**Progress on finding a wanted mean nearest-neighbour distance among crystals that contain hafnium**

We calculate the mean nearest-neighbour distance of 12 crystals that contain hafnium one by one with PBEsol in the unnamed plane-wave code until one reaches 2.15 Å within 0.02 Å. Below, we list the mean atomic mass of each candidate, available before the search.

| candidate | mean atomic mass (u) |
|---|---|
| Zr3HfN4 (P-6m2) | 63.52 |
| HfTi2C3 (I4/mmm) | 51.71 |
| ZrHf3N4 (I4/mmm) | 85.34 |
| HfTi3N4 (Pmmm) | 47.26 |
| HfPtSi2 (Pmn2_1) | 107.44 |
| HfNb2Ru3N6 (P3m1) | 62.63 |
| Hf4CN3 (I4/mmm) | 96.00 |
| Hf2TiS6 (Immm) | 66.36 |
| ZrHf (WC type) | 134.86 |
| LaHfNO2 (I2_12_12_1) | 72.68 |
| BaHf2PbO6 (I4mm) | 79.75 |
| HfPbO3 (I4/mcm) | 86.74 |

For crystals that contain hafnium, earlier results show that the mean nearest-neighbour distance mostly rises with the mean atomic mass, with a higher mean atomic mass giving a larger mean nearest-neighbour distance. This steers the search. The first candidate is ZrHf3N4, and its mean nearest-neighbour distance comes out at 2.25 Å. To bring the value down, we take BaHf2PbO6, a crystal with a lower mean atomic mass of 79.75 u. The result is 2.18 Å. A linear estimate from the last two results suggests a mean atomic mass of roughly 77.35 u. The closest remaining candidate is LaHfNO2, with 72.68 u, whose calculation yielded 2.16 Å. This crystal is the one the search looks for, so it ends here.